Finding the biaxial strain in the (0001) plane at which Ba3CaNb2O9 (P-3m1) reaches a target volume per atom

Which biaxial strain in the (0001) plane gives Ba3CaNb2O9 (P-3m1) a volume per atom of 15.08 Å³? We accept results within 0.03 Å³. The calculations use UPET 0.3.1 with PET-OMAD-S. Only a fixed set of settings can be used. These are 0, +1, +2 and +3 %.

We start at 0 %. The result is 14.52 Å³. The last run gives a value that is too low. The next setting follows from the fact that stretching a crystal usually gives it more volume. It is +1 %, and it gives 14.70 Å³. We draw a straight line through the last two results. It meets the target near +3.1 %. We run at +3 %, the closest setting, and get 15.07 Å³. It is within the tolerance. So three runs were enough to reach the target.